The aim is to find, among 13 crystals of three elements, one with an elastic constant C13 of 36.0 GPa, give or take 6.0 GPa. Candidates are calculated one by one with MACE-MPA-0 in MACE. Earlier calculations already give the mean nearest-neighbour distance of each candidate:

| candidate | mean nearest-neighbour distance (Å) |
|---|---|
| Fe4Si3C (R3) | 2.052 |
| SiGePb (P3m1) | 2.538 |
| Co3Ni4Cu (P3m1) | 2.475 |
| TiCu9Pt2 (P4/mmm) | 2.627 |
| Ni3IrSi8 (R-3m) | 2.362 |
| WSiGe (P4mm) | 2.624 |
| B7Sb3P4 (R3m) | 2.045 |
| NbMoN2 (P321) | 2.038 |
| NiPdGe (P3m1) | 2.428 |
| AgInTe2 (P-4m2) | 2.820 |
| BaMg2Bi2 (P-3m1) | 3.082 |
| CuAuSn2 (P-3m1) | 2.708 |
| CoNi2Mo2 (I4mm) | 2.512 |

Previous results for crystals of three elements point to a simple pattern. Where the mean nearest-neighbour distance is larger, the elastic constant C13 is mostly lower, and the search follows that. First up is BaMg2Bi2, which gives 22.7 GPa. Since the value falls short, we turn to AgInTe2, with a smaller mean nearest-neighbour distance of 2.820 Å. The result is 31.6 GPa. That is a match, which ends the search after two runs.